# Target work function among films that contain nitrogen

r2SCAN calculations in the unnamed code, one candidate at a time, seek a work function of 3.49 eV (within 0.04 eV) among 8 films that contain nitrogen.

Values of mean nearest-neighbour distance for the candidates, taken from earlier calculations:

```
candidate,crystal structure,film,mean nearest-neighbour distance (Å)
Hf2NbVN4(010),Cm,6.2 Å,2.02
Hf2TiN3(100),P2_1/m,10.8 Å,2.11
VMoN2(11-20),P-6m2,4.2 Å,1.99
ThN(001),rock salt,7.7 Å,2.52
HfN(10-10),NiAs type,10.8 Å,2.22
Hf2Ti2C3N(11-20),R-3m,6.3 Å,2.05
HfTiNbN3(11-20),P3m1,6.2 Å,2.04
Ta2CN(110),Cmc2_1,12.4 Å,2.17
```

For films that contain nitrogen, earlier results link a larger mean nearest-neighbour distance mostly to a smaller work function. The search uses this to choose candidates.

For Hf2Ti2C3N(11-20), the first candidate, the work function is 3.19 eV. The result is too low, so VMoN2(11-20) follows, with a smaller mean nearest-neighbour distance of 1.99 Å. It yields 4.00 eV. A linear estimate from the last two results places the target near a mean nearest-neighbour distance of 2.03 Å. The closest remaining candidate is Hf2NbVN4(010), at 2.02 Å, giving 3.46 eV. The value falls inside the tolerance, so the search stops with this crystal.